For GaAlN2 (P3m1), the aim is to locate the biaxial strain in the (10-10) plane at which the mean nearest-neighbour distance equals 1.9011 Å within 0.0010 Å. The runs below were done with PBE in ABINIT. Calculations for this entry are available only at -2.4, -1.6, -0.8 and 0 %.

At 0 %, the starting point, the calculation yields 1.9251 Å. So far the result is too high. It is known that stretching a crystal usually moves its atoms apart, so -1.6 % is the natural next step, and it gives 1.9087 Å. A straight line through the last two runs reaches the target at about -2.34 %. The nearest available setting is -2.4 %, which gives 1.9011 Å. The result lies within the allowed deviation from the target, so the search ends after three runs.

The following table gathers all of these runs in the order in which they were carried out.

```
strain (%)  mean nearest-neighbour distance (Å)
0                                        1.9251
-1.6                                     1.9087
-2.4                                     1.9011
```